Out of 10 crystals that contain lead, I looked for one with a minimum direct gap of 2.0 eV, within 0.1 eV. Each candidate was calculated in turn using HSEsol in VASP 6.6.1. The crystal structures had already been relaxed with PBEsol before these calculations were done. Below is a table of the candidates with their mean atomic mass, which is already known.

| candidate | structure | mean atomic mass (u) |
|---|---|---|
| SnPbO3 | P4mm | 75 |
| PbZrO3 | P4mm | 69 |
| HfTiPb2O6 | P4mm | 74 |
| VPb2BiO6 | Amm2 | 77 |
| SnPbO3 | cubic perovskite | 75 |
| Pb5Te4Se | R-3m | 163 |
| Cs4SnPbCl12 | P4/mmm | 71 |
| Pb2SeS | P-4m2 | 131 |
| Pb2O3 | P2_1/c | 92 |
| Pb5Te4S | I4/mmm | 158 |

Among crystals that contain lead, previous results show that the minimum direct gap is mostly smaller where the mean atomic mass is higher, so the choice was guided by the mean atomic mass.

The calculation for Pb5Te4Se, the first candidate, gives 0.9 eV. As this is too low, a crystal with a lower mean atomic mass was needed, and Pb2SeS, at 131 u, gives 1.3 eV. The value is below the target, so the next candidate has a lower mean atomic mass. This is VPb2BiO6 (77 u), which gives 2.0 eV. This is close enough to 2.0 eV to meet the tolerance, so this crystal is the one that was wanted.